Among 14 crystals that contain aluminium, the one with a volume per atom of 13.3 Å³, within 0.6 Å³, was sought by calculating one candidate after another with PBEsol in Quantum ESPRESSO 7.5. The following table gives the known mean atomic mass of each candidate.

| candidate | structure | mean atomic mass (u) |
|---|---|---|
| HfTa3Al2C2 | P3m1 | 99.9 |
| AlGa3AsP3 | P3m1 | 50.5 |
| Sc3AlGaN5 | Cm | 30.2 |
| AlIn5As6 | Cm | 87.6 |
| Al2GaAsP2 | Cm | 43.4 |
| Zr2AlN | P6_3/mmc | 55.9 |
| TaAl2W5 | P-4m2 | 144.3 |
| AlIn5PN5 | P3m1 | 58.5 |
| MgTiAlInN4 | P3m1 | 33.8 |
| Al4PN3 | Amm2 | 22.6 |
| Al2SnC2 | P-3m1 | 39.3 |
| Al3InSb2As2 | Pmm2 | 73.6 |
| NbAlRu2 | P4/mmm | 80.5 |
| Al2Ga2InSb5 | Imm2 | 91.7 |

Among crystals that contain aluminium, a higher mean atomic mass has mostly gone along with a larger volume per atom in earlier results, which served as a guide in this search.

Al3InSb2As2 is taken first, and its volume per atom comes to 27.1 Å³. The value is too high, which points to a crystal with a lower mean atomic mass, and Al4PN3, whose mean atomic mass is 22.6 u, yields 12.6 Å³. From a straight line through the last two results, the target should lie at a mean atomic mass of about 25.1 u. Among the remaining crystals, Sc3AlGaN5, at 30.2 u, is closest and gives 10.3 Å³. That Sc3AlGaN5 moves the result away from the target shows that the mean atomic mass is not the only factor at work, and the search carries on. Since the result lies below the target, the next candidate has a higher mean atomic mass. It is AlGa3AsP3, at 50.5 u, and it gives 20.8 Å³. A linear estimate from the two latest results places the target near a mean atomic mass of 36.0 u, so MgTiAlInN4, whose mean atomic mass of 33.8 u is the closest among those remaining, is next. It gives 12.0 Å³. Drawing a straight line through the last two points gives a mean atomic mass of roughly 36.3 u for the target, and the nearest remaining candidate, Al2SnC2 (39.3 u), yields 13.7 Å³. Al2SnC2 meets the target with 13.7 Å³, close to 13.3 Å³, after six runs in all.